Selecting from crystals of four elements by effective hole mass

Among 13 crystals of four elements, which has an effective hole mass of 0.66 mₑ, within 0.05 mₑ? To find out, we calculated the effective hole mass of one candidate at a time with PBEsol in VASP. The following table lists the minimum direct gap of each candidate, taken from earlier calculations.

```
candidate    structure  minimum direct gap (eV)
Zr2HfSnO8          I-4                      3.8
Mg3CdTe2Se2         Pm                      1.1
Mg2CdSe2S         Imm2                      2.0
Zn2HgSe2S         Imm2                      0.4
Cd2PbSeS2         P3m1                      1.3
BaY2HfO6           R32                      2.6
CaTi2PbO6         Imm2                      2.0
Zn4Cd3SnO8          Cm                      1.2
LaTiNO2           Pmma                      0.7
LaScAl2O6        Fm-3m                      1.8
TlHClF            Ima2                      2.7
K2CaSiO4         I-42m                      3.8
HfSi2GeO8           Pm                      1.9
```

Among crystals of four elements, a larger minimum direct gap mostly goes with a larger effective hole mass, according to earlier results. This guides which candidate to try next. A first calculation for CaTi2PbO6 gives 1.38 mₑ. Since the result is too high, we moved to a smaller minimum direct gap and calculated LaTiNO2 (0.7 eV), obtaining 0.42 mₑ. Fitting a straight line to the last two results gives a minimum direct gap of about 1.0 eV for the target. The next candidate is Mg3CdTe2Se2 (1.1 eV), the nearest one remaining, which gives 0.39 mₑ. The result for Mg3CdTe2Se2 moved away from the target, against the rule of thumb, so the minimum direct gap is not all that matters here. The search continues nonetheless. Since the result is too low, we moved to a larger minimum direct gap and calculated LaScAl2O6 (1.8 eV), obtaining 0.69 mₑ. This crystal therefore meets the requirement, and no further candidates need to be calculated.